The question is which pressure gives K2Te (antifluorite) a band gap of 2.378 eV, within 0.020 eV. Runs at several settings with PBE in CP2K 2026.2 answer it. For reference, the available settings are 0, 1, 2 and 4 GPa, and no others.

We begin at 0 GPa, which gives 2.113 eV. Since the first run already used the outermost setting and fell short, only one side of the range is left to try. With 2 GPa, the value comes out at 2.388 eV. This meets the target: at 2 GPa, the value is 2.388 eV, after two runs in all. An interpolation between the runs places an exact value of 2.378 eV at roughly 1.93 GPa.